Finding the right biaxial strain in the (0001) plane for a chosen mean nearest-neighbour distance in SiS2 (CdI2 type)

At which biaxial strain in the (0001) plane does the mean nearest-neighbour distance of SiS2 (CdI2 type) reach 2.356 Å, to within 0.003 Å? Calculations with rVV10 in VASP 6.6.1 can answer that. The calculations can only be run at a fixed set of settings: -1.5, 0, +1.5 and +3 %.

The first run, at 0 %, gives 2.338 Å.

The result so far is too low, and physics points the way: stretching a crystal usually moves its atoms apart. Moving accordingly to +1.5 % gives 2.356 Å. This lands close enough to the target of 2.356 Å, and the search stops there.